Our goal is a crystal with a minimum optical phonon frequency of 61.91 cm⁻¹, within 4.00 cm⁻¹, chosen from 9 crystals of the NiAs type. The calculations use MACE-MPA-0 in MACE, and we run them for one candidate at a time.

For each candidate, the volume per atom is already known from earlier calculations. The table that follows lists them.

\begin{tabular}{lr}
\hline
candidate & volume per atom (Å³) \\
\hline
SmGd & 33.1 \\
NiSb & 17.7 \\
NbN & 10.9 \\
PtPb & 23.0 \\
ZrS & 17.7 \\
PdSb & 21.1 \\
PtSb & 21.5 \\
FeSb & 17.7 \\
CuBi & 21.7 \\
\hline
\end{tabular}

Earlier calculations on crystals of the NiAs type show a trend that guides our choice: crystals of this kind with a larger volume per atom mostly have a lower minimum optical phonon frequency.

1. Our first choice is PtSb, and the calculation gives 49.31 cm⁻¹.
2. Too low. So the next pick has a smaller volume per atom. NiSb, with 17.7 Å³, gives 120.92 cm⁻¹.
3. From a straight line through the two most recent results, we aim for a volume per atom of about 20.8 Å³. The nearest candidate left is PdSb, at 21.1 Å³, and the calculation gives 72.09 cm⁻¹.

Here the search stops without a result. If we follow the rule that guided it and look at the values gathered so far, the volume per atom we are after should be between 21.1 Å³ and 21.5 Å³. No untried candidate sits inside those bounds. Of all the crystals we computed in three runs, PdSb came closest, with a value of 72.09 cm⁻¹.